The mean nearest-neighbour distance of AlAs (wurtzite) as the share of As replaced by P is varied

Our question concerns AlAs (wurtzite): what share of As replaced by P brings its mean nearest-neighbour distance to 2.479 Å, give or take 0.005 Å? To find out, we run PET-OMat-S calculations in UPET. For this task, the runs have been set up at 0, 25, 50, 75 and 100 % and at no other settings.

Our first run is at 50 %, and it comes out at 2.411 Å. The result falls short of the target. To find out which way to move, we need a second run, at 75 %, and this one gives 2.395 Å. Because the result moved away from the target, we switch to the opposite side and run at 0 %, which gives 2.480 Å. The result is within the accepted tolerance, so we can stop.